Setting biaxial strain in the (0001) plane so that ScAl2InAs4 (P3m1) has the wanted band gap

We look for the biaxial strain in the (0001) plane that brings the band gap of ScAl2InAs4 (P3m1) to 0.683 eV, within 0.020 eV, calculating each setting with LDA in CP2K 2026.2. The settings available for the runs are -1.5, -0.75, 0, +0.75 and +1.5 %, and no others.

The search opens with a run at 0 %, which gives 0.549 eV.

Since the value is too low and one run cannot tell the direction, we also run at +0.75 %. The result is 0.647 eV.

The value moved toward the target without reaching it, so we continue to +1.5 % and get 0.738 eV.

Neither +0.75 % nor +1.5 % gives a result within the tolerance, although the target of 0.683 eV lies between them and they are neighbours. The better of the two is +0.75 % with 0.647 eV. A straight line through both results crosses the target near +1.05 %.